### Screening crystals that contain oxygen for a target band gap

This search covers 13 crystals that contain oxygen. The target is a band gap of 2.585 eV, with a tolerance of 0.200 eV, and I calculate the candidates singly with PBEsol in SIESTA. I start from earlier calculations, which give the formation energy for every candidate:

| candidate | structure | formation energy (eV/atom) |
|---|---|---|
| KNaTaNbO6 | Pmmm | −2.754 |
| BaSrVSbO6 | F-43m | −2.432 |
| NbVRu2O8 | Immm | −1.987 |
| ZrTiPb2O6 | R3m | −2.561 |
| Mg2SiO4 | Pbam | −2.827 |
| TiSnO4 | Pmn2_1 | −2.410 |
| Li16Sb2N8O | R-3 | −0.733 |
| Ga2CuAuO4 | P-6m2 | −1.313 |
| Mg3CuO4 | Pm-3m | −2.285 |
| Mg2ZrSnO6 | I4/m | −2.387 |
| HfO2 | P4_2/mnm | −3.661 |
| ZnPdPb2O6 | R3 | −0.913 |
| ZnAl2SiO6 | P4/mmm | −1.520 |

Among crystals that contain oxygen, earlier results show that a higher formation energy mostly goes with a smaller band gap. I let this guide which candidate to try. I started with ZnAl2SiO6. Its band gap comes out as 0.000 eV. The value is too low. So the next pick is Mg2SiO4, whose formation energy is lower, at −2.827 eV/atom. It gives 4.536 eV. A straight line through the last two results puts the target at a formation energy of about −2.265 eV/atom. Of the remaining candidates, Mg3CuO4 comes nearest (−2.285 eV/atom), and it gives 0.000 eV. Drawing a straight line through the two latest results suggests a formation energy of roughly −2.594 eV/atom. The closest remaining crystal is ZrTiPb2O6, at −2.561 eV/atom, which yields 2.496 eV. With this result, I have found the crystal I was looking for, after four runs.